# The share of Zn replaced by Be that gives ZnTe (zinc blende) a chosen bulk modulus

The bulk modulus of ZnTe (zinc blende) should come to 52.97 GPa, within 0.50 GPa. The share of Zn replaced by Be that achieves this is sought with PET-OMAD-S in UPET. Runs are possible only at 0, 25, 50, 75 and 100 %.

A first calculation at 75 % returns 55.39 GPa.

That is too high. One run cannot show which way to go, so a second one follows at 100 %. It gives 58.28 GPa.

By a linear estimate, the target lies near 54 %. The next run uses the nearest setting, 50 %, and returns 53.28 GPa.

With 53.28 GPa, the run at 50 % meets the target. This took three runs in all.